Search among crystals that contain sulfur for a given density

The search is for a crystal among 13 crystals that contain sulfur whose density is 2.997 g/cm³ within 0.100 g/cm³. Calculations with MACE-MPA-0 in MACE are done for one candidate at a time.

The following table lists the mean atomic mass of the candidates, which is known beforehand.

| candidate | structure | mean atomic mass (u) |
|---|---|---|
| CrMoC2S2 | P2/m | 39.35 |
| Cd4Se3S | Pm-3m | 89.83 |
| Sr2SO | Pmma | 55.82 |
| Fe3Bi3S8 | R-3m | 75.07 |
| LuTlS2 | R-3m | 110.87 |
| Ge5Se2S3 | Imm2 | 61.73 |
| MgS | rock salt | 28.18 |
| MgZnS2 | R3m | 38.45 |
| Ti3VS6 | R-3 | 38.69 |
| Lu2HgS4 | spinel | 96.97 |
| Zn2GaAgS4 | I-42m | 54.57 |
| GeSnBi2Sb2S8 | P2 | 79.24 |
| Ba2ZnSO6 | Fm-3m | 46.81 |

Among crystals that contain sulfur, mean atomic mass and density mostly rise together according to earlier results. This trend was used to pick the next candidate.

The first candidate is Cd4Se3S, for which a density of 6.486 g/cm³ is obtained. To bring the result down, MgS was tried, having a lower mean atomic mass of 28.18 u. It gives 2.640 g/cm³. A linear estimate from the last two results places the target near a mean atomic mass of 33.90 u. The closest remaining candidate is MgZnS2, at 38.45 u, which gives 2.943 g/cm³. This is therefore the crystal that was being looked for, with the target of 2.997 g/cm³ met within tolerance.